### Which biaxial strain in the (0001) plane gives ZrWN2 (P-6) the mean nearest-neighbour distance we want

Goal: find the biaxial strain in the (0001) plane at which the mean nearest-neighbour distance of ZrWN2 (P-6) is 2.072 Å, give or take 0.001 Å. The calculations are done with r2SCAN in VASP. Runs can only be done at the following settings: -3, -2, -1 and 0 %.

Starting at 0 %, we get 2.102 Å.

Running -1 % next gives 2.092 Å. The choice of side comes from the fact that stretching a crystal usually moves its atoms apart, and the value before it was too high.

A linear estimate from the last two runs gives about -3.0 %. The nearest setting we can use is -3 %, and it gives 2.072 Å.

With that, the result is inside the tolerance and no further runs are needed.